The question here is at which biaxial strain in the (001) plane the minimum direct gap of TiWO5 (Pmn2_1) comes to 1.917 eV, to within 0.020 eV. Calculations with LDA in SIESTA are used to find it. Before these calculations, the structures were relaxed with a different method, PBE. For this question, results are available only for -1, -0.5, 0, +0.5 and +1 %.

At 0 %, the first calculation yields 1.723 eV.

The value is below the target. With only one run we cannot yet tell the direction, so we try +1 % next, which gives 1.904 eV. With this, the target of 1.917 eV is met within the tolerance, and we stop.